### Selecting one of the films that contain strontium by its surface energy

This section describes how I searched 14 films that contain strontium for a surface energy of 0.541 J/m² (within 0.030 J/m²), computing the surface energy for each candidate in turn with MACE-MPA-0 in MACE. The mean nearest-neighbour distance of each candidate is known from earlier calculations and is listed below.

```
candidate        crystal structure    film  mean nearest-neighbour distance (Å)
SrCO3(001)                    Pnma  12.8 Å                               1.5507
SrGeTeO6(11-20)               P312   7.6 Å                               1.9398
Sr2N(11-20)                   R-3m   3.8 Å                               2.3841
SrIn2SbP(11-20)             P6_3mc   4.4 Å                               2.7278
Sr2CdPt2(100)                 Immm   4.5 Å                               2.8338
Ba2Sr7(0001)                 P-3m1  12.3 Å                               4.0624
Sr2Pb3(100)                 P4/mbm  12.6 Å                               3.2690
BaSrZr2O6(100)               I-42m  11.6 Å                               2.1720
SrCaO2(11-20)                P-6m2   8.5 Å                               2.3375
Sr2HfTiO6(100)                I4/m  11.3 Å                               2.0628
Ba2SrSi6(010)                 C2/m   8.0 Å                               2.6814
BaSrCuO3(100)                 C2/m   6.5 Å                               2.1875
SrMn2P2(11-20)               P-3m1   7.5 Å                               2.4213
Sr2RuMoO6(100)                I4/m  11.2 Å                               2.0780
```

To choose among the candidates, I relied on earlier results for films that contain strontium: in these, the surface energy is mostly lower where the mean nearest-neighbour distance is larger. The first candidate is Sr2Pb3(100), whose surface energy comes out as 0.473 J/m². To raise the result, I turned to Sr2CdPt2(100), which has a smaller mean nearest-neighbour distance of 2.8338 Å. Its result is 0.567 J/m². That is within the tolerance of the target, and I stopped the search at this crystal.